Which of 10 gold-doped crystals that contain cobalt has a change in volume per atom of 3.089 %, within 0.080 %? The change in volume per atom is calculated for one candidate at a time, with PET-OMat-S in UPET 0.3.1.

Earlier calculations provide the distance to the site's neighbours of all candidates. They are collected in the table below.

\begin{tabular}{lrrr}
\hline
candidate & crystal structure & defect & mean distance to neighbours (Å) \\
\hline
Co3IrSi4 & R3 & Au-doped, cell of 32 atoms & 2.66 \\
Fe2Co3Ni3 & Pmmm & Au-doped, cell of 32 atoms & 2.59 \\
CoRh & R-3m & Au-doped, cell of 32 atoms & 2.68 \\
Al4CoNi3 & P4/mmm & Au-doped, cell of 32 atoms & 2.61 \\
CoNiCu2 & P4mm & Au-doped, −3.6\% biaxial strain in the (001) plane, cell of 36 atoms & 2.57 \\
Co2PdPtSi2 & P-4m2 & Au-doped, cell of 24 atoms & 2.67 \\
NbCo2 & cubic Laves & Au-doped, cell of 24 atoms & 2.49 \\
TaCo4Mo & F-43m & Au-doped, cell of 24 atoms & 2.48 \\
AlCoCu2 & P4mm & Au-doped, cell of 32 atoms & 2.73 \\
Al3CoNiPt & C2/m & Au-doped, cell of 24 atoms & 2.78 \\
\hline
\end{tabular}

The search was guided by earlier results for gold-doped crystals that contain cobalt. In these, the change in volume per atom is mostly smaller where the distance to the site's neighbours is larger.

The search begins with Au-doped Co2PdPtSi2, which gives 0.759 %. The result is below the target. So the next candidate has a smaller distance to the site's neighbours: Au-doped NbCo2, at 2.49 Å. It gives 3.136 %. This crystal is therefore the one sought.